The task is to find, among 8 crystals that contain fluorine, one whose bulk modulus is 17 GPa, within 3 GPa. I calculate candidates one by one with PBEsol in VASP.

From earlier calculations, the candidates have the following values of volume per atom.

```
candidate  structure  volume per atom (Å³)
CsTiTlF6        P3m1                17.728
K4IF3          Pm-3m                28.118
Cs2ClF        P4/mmm                35.171
CaPbF4        P4/mmm                15.160
SrCdF4        P4/nmm                14.478
Mg4H3F5         Imm2                10.652
BaAgSF        P4/nmm                20.133
ZnCdNF          P3m1                14.695
```

Among crystals that contain fluorine, a larger volume per atom mostly goes with a lower bulk modulus, according to earlier results. That guides which candidate I try.

The first candidate is ZnCdNF, with a bulk modulus of 82 GPa. Since the result lies above the target, I pick K4IF3, whose volume per atom is larger at 28.118 Å³. It gives 19 GPa. This lies within the tolerance, so the search ends with this crystal after two runs.